### Search among films with (0001) faces for a target ionisation energy

This report tracks a search among 8 films with (0001) faces for an ionisation energy of 6.01 eV within 0.06 eV, using WC in Quantum ESPRESSO, one candidate per run. The structures used here had been relaxed with PBE.

The band gap of each candidate is known from earlier calculations:

| candidate | crystal structure | film | band gap (eV) |
|---|---|---|---|
| Lu2SO2(0001) | – | 12 Å, S at the surface | 2.247 |
| Lu2SeO2(0001) | – | 12 Å, Se at the surface | 0.995 |
| Lu2O3(0001) | – | 12 Å, O at the surface | 3.828 |
| Rh2S3(0001) | – | 8 Å, Rh at the surface | 0.187 |
| In2Rh4S9(0001) | – | 8 Å, In at the surface | 0.970 |
| Si3N4(0001) | P6_3/m | 7.3 Å | 1.847 |
| HfC(0001) | P6_3/mmc | 9.3 Å | 0.424 |
| Al2Rh4S9(0001) | – | 8 Å, Al at the surface | 0.791 |

In earlier results for films with (0001) faces, the ionisation energy is mostly higher where the band gap is larger. This is used to pick candidates.

1. Starting with Lu2SO2(0001), we obtain an ionisation energy of 7.22 eV.
2. Since the value is too high, we pick Al2Rh4S9(0001), whose band gap is smaller at 0.791 eV. The result is 6.07 eV.

This crystal is therefore the one looked for. Search complete after two runs.